For AlCo (P2_13), the biaxial strain in the (111) plane is sought at which the density equals 5.651 g/cm³ within a tolerance of 0.010 g/cm³. The density is calculated with PET-OMat-S using UPET 0.3.1. Calculations are available only at 0, +1.2, +2.4 and +3.6 %.

Initially, a run is made at 0 %. It returns 5.884 g/cm³. Because stretching a crystal usually lowers its density, a value that is too high points to +2.4 % as the next setting. This run gives 5.735 g/cm³. A straight line through the two most recent results suggests the target near +3.8 %. The closest available setting is at +3.6 %, and there the value is 5.657 g/cm³. The value is thus close enough to the target of 5.651 g/cm³, and the search concludes.

A complete list of the runs, in the order in which they were made, is given in the table below.

| strain (%) | density (g/cm³) |
|---|---|
| 0 | 5.884 |
| 2.4 | 5.735 |
| 3.6 | 5.657 |